Which of the 12 crystals that contain indium reaches a density of 4.8 g/cm³, within 0.1 g/cm³? We answer this by calculating candidates one at a time with r2SCAN in the unnamed code.

The mean atomic mass is already known for each candidate and is listed in the table below.

```
candidate,mean atomic mass (u)
In2Ir (antifluorite),141
InPO4 (Cmmm),35
ZnIn2 (fluorite),98
Ga3InSbP3 (Pmm2),67
ZnIn2GeO6 (P-6m2),46
Mg3InC (Pm-3m),40
AlIn2As3 (Imm2),80
In3P2N (P3m1),70
GaInAg2O4 (C2/m),58
Al2GaInN4 (P-4m2),37
InSb (C2/m),118
In2Cd (antifluorite),114
```

For crystals that contain indium, previous results suggest that the mean atomic mass and the density tend to rise together: a higher mean atomic mass mostly means a higher density. The search makes use of this.

The first candidate is In2Cd, and its density comes out as 7.0 g/cm³.

That is too high, so the next candidate should have a lower mean atomic mass. We chose Ga3InSbP3, whose mean atomic mass is 67 u, and it gives 4.8 g/cm³.

This crystal is the one we were looking for, so the search stops here.